Let's find which pressure brings the bulk modulus of PbF2 (fluorite) to 98 GPa, within 4 GPa. The calculations use PET-OMAD-S in UPET. Runs exist for 5, 10, 15 and 20 GPa. Those are the only settings we can pick from.

Starting at 10 GPa, the result is 120 GPa. The result is too high. To find out which direction helps, we make a second run at 20 GPa, which comes out at 167 GPa. If we draw a straight line through the last two runs, it reaches the target at about 5.3 GPa. The nearest setting we can use is 5 GPa, and that gives 95 GPa. This result is within the tolerance, which ends the search.